At which thickness of a hydrogen-capped film with (110) faces does the ionisation energy of Si (diamond) reach 4.664 eV, within 0.020 eV? Calculations with PBEsol in VASP answer this. Only the values 3.8, 5.8, 7.7 and 9.6 Å can be sampled in the calculations.

A first run at 5.8 Å yields 4.831 eV.
Too high so far. To find the direction, a second run is made at 7.7 Å, giving 4.726 eV.
The value moved toward the target but did not reach it. The next run goes further, to 9.6 Å. It gives 4.672 eV.
This meets the target of 4.664 eV within the tolerance. The search ends.